Screening crystals of space group I4mm for a given volume per atom

Using LDA in VASP, we calculate the volume per atom of 12 crystals of space group I4mm one by one until a value of 24.2 Å³, within 0.6 Å³, is found.

The mean atomic mass, known beforehand for all candidates, is given in the table below.

| candidate | mean atomic mass (u) |
|---|---|
| Cs2ZrI5Br | 119.05 |
| SrPdGe3 | 82.39 |
| LaMgScO4 | 38.88 |
| BaMgVO4 | 39.51 |
| Ti2NbC2N | 37.78 |
| Ti2VC2N | 30.78 |
| SrLi2TaNbO7 | 40.61 |
| TiWO5 | 44.53 |
| Ni6SbSe2 | 70.21 |
| Ni6SbTe2 | 81.01 |
| Cd3Sn2TeSe4 | 101.81 |
| Fe2Co2Ni | 57.65 |

Earlier results for crystals of space group I4mm show that those with a higher mean atomic mass mostly have a larger volume per atom. This guides the choice of candidates.

We start with BaMgVO4, which gives 13.4 Å³. To raise the result, we select Ni6SbTe2, with a higher mean atomic mass of 81.01 u. Its value is 14.5 Å³. Since the result falls short of the target, the next candidate has a higher mean atomic mass. This is Cs2ZrI5Br (119.05 u), which gives 38.7 Å³. The linear estimate from the last two results places the target near a mean atomic mass of 96.26 u. The closest remaining candidate is Cd3Sn2TeSe4, at 101.81 u, which yields 24.3 Å³. The search is thus complete after four runs, with this crystal as the result.